The question is which pressure brings the mean nearest-neighbour distance of LiAlSn2P4 (I-4) to 2.404 Å, within 0.004 Å. Calculations with PBE in GPAW answer it. The set of possible settings is limited to 0, 1.5, 3 and 6 GPa.

The search starts at 0 GPa. The result is 2.442 Å.

The value so far is too high. It is known that pressure usually brings the atoms closer together. This points to 3 GPa. The run there gave 2.405 Å. The value falls inside the tolerance. The search took two runs in all.